# Screening crystals that contain oxygen for a chosen effective hole mass

Which of 8 crystals that contain oxygen has an effective hole mass of 1.209 mₑ, within 0.020 mₑ? We answer this one candidate at a time. Each calculation uses AM05 in Elk. Before these calculations, the structures had been relaxed with PBEsol.

From earlier calculations we have the following minimum direct gaps.

| candidate | structure | minimum direct gap (eV) |
|---|---|---|
| TiSnO3 | P4mm | 2.13 |
| CeSO | half-Heusler | 1.26 |
| TiO2 | fluorite | 1.81 |
| ZrO2 | fluorite | 3.79 |
| HfO2 | fluorite | 3.76 |
| CeTeO | half-Heusler | 0.81 |
| CeSeO | half-Heusler | 1.07 |
| Sr3SeO2 | P-3m1 | 1.96 |

We limit the rule to crystals that contain oxygen. For these, earlier results show that a larger minimum direct gap mostly means a smaller effective hole mass. The next candidate is chosen accordingly.

The first candidate is Sr3SeO2. Its effective hole mass comes out as 0.604 mₑ.

This is too low. So a crystal with a smaller minimum direct gap comes next. That is CeTeO, with a minimum direct gap of 0.81 eV. It gives 1.196 mₑ.

This crystal fits. The search is complete after two runs.